We want to know at which shear strain between [1-100] and [11-20] the band gap of LaAlO3 (R-3c) comes to 6.36 eV, give or take 0.02 eV. The calculations were done with r2SCAN0 in VASP. Before these calculations, the structures had been relaxed with HSE06. I should say that runs are possible at 0, +1.2, +2.4 and +3.6 % and at nothing in between.

At 0 %, the first calculation gave 6.63 eV. Next comes +2.4 %, with a result of 6.29 eV. The reason for this choice is that the first run, at an end of the available settings, gave a value that was too high, which leaves only one side open. The target is between what 0 % and +2.4 % gave, so I chose +1.2 % in between. That gave 6.35 eV. That meets the target within the tolerance, so there was no need to go further. In all, the search used three runs.